## Identifying a crystal with the required mean nearest-neighbour distance from among crystals that contain gallium

We require a crystal, from 10 crystals that contain gallium, whose mean nearest-neighbour distance is 2.525 Å (tolerance 0.010 Å). Each candidate is calculated in turn with UPET at the PET-OMat-S level. Known values of mean atomic mass for the candidates are as follows.

\begin{tabular}{lr}
\hline
candidate & mean atomic mass (u) \\
\hline
LiGa2CuS4 (I-42m) & 42.3 \\
Ga3AsP2 (Cc) & 57.7 \\
Al4Ga2Sb3As2P (Pm) & 66.1 \\
Ga3In2As5 (R3m) & 81.3 \\
AlGa5As4P2 (P1) & 61.4 \\
MgGaInSnN4 (Pm) & 47.9 \\
AlGa7Au4 (Amm2) & 108.6 \\
Ga2Co3Ge2 (Immm) & 65.9 \\
MnAlGa2 (Heusler) & 55.3 \\
Ga3InHg2Se8 (C2) & 96.9 \\
\hline
\end{tabular}

For crystals that contain gallium, previous results indicate that the mean nearest-neighbour distance is mostly larger where the mean atomic mass is higher. The choice of the next candidate follows this trend.

1. We began with Ga3In2As5, which gives 2.537 Å.
2. The value exceeds the target. We therefore moved to Al4Ga2Sb3As2P, whose mean atomic mass is lower at 66.1 u, and obtained 2.524 Å.

That identifies the crystal sought. The search is complete after two runs.